# Finding the share of P replaced by N that gives InP (zinc blende) a chosen mean nearest-neighbour distance

Goal: find the share of P replaced by N at which the mean nearest-neighbour distance of InP (zinc blende) equals 2.57 Å to within 0.02 Å. Method: PBE calculations in the unnamed code. For this question, the set of allowed settings is fixed: 0, 25, 50, 75 and 100 %.

The first run, at 100 %, gives 2.19 Å. The result of the first run, made at the edge of the range of settings, was below the target. This leaves settings on one side only. Of these, 75 % is run next, with the result 2.26 Å.

The target is not yet reached, but the direction is correct. The next setting is 50 %, which gives 2.33 Å. The last step went the right way but not far enough. The next run is further on, at 0 %. It gives 2.58 Å. With 2.58 Å at 0 %, the target of 2.57 Å is met.